We want to find the share of P replaced by As at which the maximum zone-centre vibration frequency of In4SbP3 (I-42m) reaches 226.6 cm⁻¹, within 6.0 cm⁻¹. We answer this with calculations using GFN1-xTB in tblite 0.8.0. Only the following settings are possible for the runs: 0, 33.3, 66.7 and 100 %.

We start at 0 %. The result is 336.7 cm⁻¹.

The search started at one end of the range, and the result was too high. That leaves only the settings on one side. I chose 33.3 % for the next run. The result was 321.6 cm⁻¹.

The last step went the right way, but not far enough. So we go further, to 66.7 %. This gives 317.3 cm⁻¹.

The result moved toward the target but fell short. We take a further step, to 100 %, and get 223.3 cm⁻¹.

So the target of 226.6 cm⁻¹ is met within the tolerance. It took four runs.

To reach exactly 226.6 cm⁻¹, interpolation between the runs suggests a setting of about 98.8 %.